For NiCu7Ag2Pt2 (Pmmm) I look for the pressure at which the lattice parameter b comes to 3.67 Å, within 0.01 Å, using EAM calculations in LAMMPS 22 Jul 2025. Keep in mind that the only settings I am able to compute are 0, 4, 8, 12 and 16 GPa.

The first run, at 0 GPa, gives 3.80 Å.

I have a value that is too high. Because pressure usually shortens the lattice parameters, the next setting to try is 8 GPa, and it yields 3.70 Å.

A linear estimate based on the last two runs points to about 10.4 GPa. At 12 GPa, the nearest available setting, the result is 3.67 Å.

That is within the tolerance, so I stop here.